AlGaO3 (R-3): the thickness of a film with (0001) faces that gives a chosen minimum direct gap

Calculations with PBE in GPAW are used to find the thickness of a film with (0001) faces that brings the minimum direct gap of AlGaO3 (R-3) to 3.80 eV, within 0.02 eV. Before these calculations, the structures were relaxed with PBEsol. Calculations can be done at 4.4, 8.8, 13.3 and 17.7 Å and at no other setting.

At 4.4 Å, the first run gives 2.84 eV. A value that is too low at the outermost setting leaves a single direction open. The search therefore continues with 8.8 Å and obtains 3.75 eV. The last step went the right way but not far enough, so the next run is at 13.3 Å, further on. It gives 3.80 eV. This is within the tolerance, and the search ends.